To see where the band gap of HfTi3O8 (Immm) comes to 3.933 eV within 0.009 eV, I varied the biaxial strain in the (001) plane and calculated each case with GLLB-SC in GPAW 26.7.0. The atomic positions and cells were taken from a prior PBEsol relaxation. I can't choose the setting freely. The runs can be done at 0, +0.75, +1.5 and +2.25 % and at no other values.

The first calculation was at 0 %. It came out at 4.045 eV. The value from my first run was too high, and that run had used the last setting available in that direction. That left one side only, so I tried +1.5 % and got 3.929 eV. That falls within the tolerance, so I did not need further runs. It took two runs in all. Exactly 3.933 eV should be reached near +1.448 %, interpolating between the results.